Screening crystals that contain antimony by volume per atom

This entry searches 10 crystals that contain antimony for one whose volume per atom is 22.814 Å³ to within 0.400 Å³. Candidates are calculated one after another with PBEsol, using VASP. The mean atomic mass of every candidate is already known and is listed below.

| candidate | structure | mean atomic mass (u) |
|---|---|---|
| In2Au2SnSb | P-4m2 | 144 |
| Ga3SbP2 | Imm2 | 65 |
| Ga2Sb2As3P | Cm | 80 |
| Cd3SbAs | Pm-3m | 107 |
| ZnSiSbAs | I2_12_12_1 | 73 |
| AlIn3Sb2PN | Pmm2 | 82 |
| ZnSbAsO | P4/nmm | 70 |
| Ga7SbAs6 | I-4m2 | 76 |
| Al5GaSb6 | P31m | 78 |
| Li3SbO3 | I-43m | 27 |

Earlier results for crystals that contain antimony show that those with a higher mean atomic mass mostly have a larger volume per atom, and this guides the choice of candidates.

Starting with Al5GaSb6, the calculation gives 29.195 Å³.

Since the result lies above the target, the next candidate should have a lower mean atomic mass. The crystal Li3SbO3, with 27 u, gives 11.209 Å³.

The last two results, taken on a straight line, point to a mean atomic mass of about 60 u, so Ga3SbP2 is chosen, whose mean atomic mass of 65 u is closest among those left. It gives 22.593 Å³.

This meets the target of 22.814 Å³ within the tolerance, so this crystal is the match, after three runs.